We search 12 crystals that contain tellurium for one whose longitudinal speed of sound equals 3.912 km/s within 0.050 km/s. Each candidate in turn gets a calculation with PET-OMat-S+D3(BJ) in UPET 0.3.1. The table below lists the mean nearest-neighbour distance of every candidate, taken from earlier calculations.

| candidate | mean nearest-neighbour distance (Å) |
|---|---|
| InAgHg2Te4 (I-42m) | 2.79 |
| Cd3HgTeSe2S (Cm) | 2.62 |
| MgCd6Hg5Te6S6 (P31m) | 2.63 |
| BeCd2Te2Se (P3m1) | 2.52 |
| Cd4TeSeS2 (I-4) | 2.59 |
| Hg2TeSe (R3m) | 2.72 |
| BiSb7Te12 (R3m) | 3.02 |
| MgZn2Cd2Te5 (R3m) | 2.71 |
| Mg4Te2SeS (Pm) | 2.56 |
| Cd2TeSe (R3m) | 2.70 |
| SrTe2 (Pa-3) | 2.96 |
| Sb2TeSeS (C2/m) | 2.83 |

Earlier results for crystals that contain tellurium guide the search. In these crystals, the longitudinal speed of sound is mostly lower when the mean nearest-neighbour distance is larger. Starting with Mg4Te2SeS, we find a longitudinal speed of sound of 4.173 km/s. This is too high, so the next candidate has a larger mean nearest-neighbour distance: MgCd6Hg5Te6S6, with 2.63 Å. It gives 3.177 km/s. A straight line through the last two results puts the target at a mean nearest-neighbour distance of about 2.58 Å. Among the crystals left, Cd4TeSeS2 comes nearest with 2.59 Å, and it gives 3.637 km/s. The results collected so far and the rule behind the search point to a mean nearest-neighbour distance between 2.56 Å and 2.59 Å. The untried candidates do not reach into this window, so the search closes without a find. Of the crystals computed, Mg4Te2SeS comes closest, with 4.173 km/s.